Picking one of the crystals that contain phosphorus by its effective electron mass

The question was which of 10 crystals that contain phosphorus had an effective electron mass of 0.32 mₑ, within 0.02 mₑ. We calculated the effective electron mass one candidate at a time, with PBEsol in Quantum ESPRESSO.

Earlier calculations gave the minimum direct gap of each candidate. The table lists them.

```
candidate       structure  minimum direct gap (eV)
Al2GaIn2P5             Cm                      1.6
Al3In2As4P           Imm2                      1.0
Ga3In2As3P2            Cm                      0.4
Al3In2As3P2          Imm2                      1.2
NaCaP               P-62m                      1.3
LiMgP        half-Heusler                      2.4
Ga4In2AsP5             Cm                      0.5
Ga5As4P               R3m                      0.6
AlBPN                P3m1                      1.3
Ca2PH                P3m1                      1.6
```

Among crystals that contain phosphorus, a larger minimum direct gap had mostly gone with a larger effective electron mass in earlier results. We used this to choose. The first candidate was NaCaP. Its effective electron mass came out as 0.26 mₑ. The value fell short, so we moved to a larger minimum direct gap. Al2GaIn2P5, at 1.6 eV, gave 0.34 mₑ. The crystal matched the target. We stopped here.